At which pressure does the density of Si4Ge2SnC3 (P3m1) reach 4.659 g/cm³, within 0.020 g/cm³? This was determined by PET-MAD-S 1.6 calculations in UPET. Calculations are available only at 0, 2.5, 5 and 10 GPa.

At 2.5 GPa, the initial calculation yields 4.569 g/cm³. The result up to this point is too low. Given that pressure raises the density, the setting 10 GPa is taken next, and it gives 4.811 g/cm³.

Fitting a straight line to the two most recent points suggests about 5.3 GPa. The closest setting that can be used is 5 GPa, where the result is 4.654 g/cm³. The tolerance is satisfied with this run, which concludes the search after three runs.